Calculations with PET-MAD-S 1.6 in UPET 0.3.1, one candidate at a time, look for a longitudinal speed of sound of 3.975 km/s within 0.200 km/s among 10 crystals of space group Pmm2. Known volumes per atom of the candidates, taken from earlier calculations, are listed below.

| candidate | volume per atom (Å³) |
|---|---|
| In2CuAg | 19.07 |
| ZrHfNb2N4 | 11.19 |
| Cd4TeSe3 | 30.38 |
| In4As3P | 27.71 |
| MgHgTeSe | 31.21 |
| Ca2Li2AsP | 20.59 |
| Cu2AgPt | 14.06 |
| TiWC2 | 10.54 |
| ZrHf3CN3 | 12.00 |
| Ta3Nb3Al2 | 17.46 |

In earlier results for crystals of space group Pmm2, volumes per atom and longitudinal speeds of sound mostly move in opposite directions: a larger volume per atom usually means a lower longitudinal speed of sound. This guides the choice.

1. The first candidate, TiWC2, gives 7.045 km/s.
2. The result is too high, which points to a larger volume per atom. The next candidate is therefore In4As3P, with a volume per atom of 27.71 Å³, and it gives 4.131 km/s.

Close enough to 3.975 km/s, so this is the crystal sought.